The question is which thickness of a film with (10-10) faces brings the minimum direct gap of ZnS (P6_3mc) to 2.979 eV within 0.006 eV. I calculate this with HSE06@PBE in GPAW. The calculations start from structures previously relaxed with PBE. Only the settings 6.7, 10, 13.3 and 16.7 Å can be calculated here.

Starting at 10 Å, I get 3.043 eV. The result lies above the target, but the direction is not yet clear from one run, so I try 13.3 Å. That gives 2.979 eV. This is within the tolerance, so I stopped after two runs.